Among 14 films with (11-20) faces, I look for one whose surface energy is 0.8 J/m² within 0.1 J/m². Each candidate gets its own PBE calculation in the unnamed code. Earlier calculations provide the mean nearest-neighbour distance for all candidates, as follows.

```
candidate         crystal structure    film  mean nearest-neighbour distance (Å)
Ga3InP4(11-20)                 P3m1   7.9 Å                                2.371
BeCdTeSe(11-20)                P3m1  10.4 Å                                2.367
TiNbAlC(11-20)               P6_3mc   4.6 Å                                2.230
ZnNiSe2(11-20)                 R-3m   7.2 Å                                2.425
Si9Pb(11-20)                    R3m   4.0 Å                                2.365
Si2GeC(11-20)                   R3m   6.9 Å                                2.008
Ga2SbP(11-20)                   R3m   6.2 Å                                2.451
VSi3C4(11-20)                  P3m1   4.7 Å                                1.832
Li2TaSbO6(11-20)                R-3   5.2 Å                                1.919
CdTe(11-20)                wurtzite  11.7 Å                                2.820
MgZn3O4(11-20)                 P3m1   6.6 Å                                1.922
Cs4PBr(11-20)                  R-3m   6.2 Å                                3.415
AlGaO3(11-20)                   R-3   7.4 Å                                1.856
GaInAsN(11-20)                  R3m   5.6 Å                                2.175
```

In earlier results for films with (11-20) faces, the surface energy mostly went down when the mean nearest-neighbour distance went up. This guides the search.

1. My first run is for Ga3InP4(11-20), and the result is 0.6 J/m².
2. Too low, so I move to a smaller mean nearest-neighbour distance and pick TiNbAlC(11-20) (2.230 Å). The result is 2.5 J/m².
3. From the last two results, a linear estimate puts the target at a mean nearest-neighbour distance of about 2.356 Å. Among the remaining crystals, Si9Pb(11-20) is closest with 2.365 Å. It gives 0.8 J/m².

The result lies within the tolerance, so this crystal is the one sought.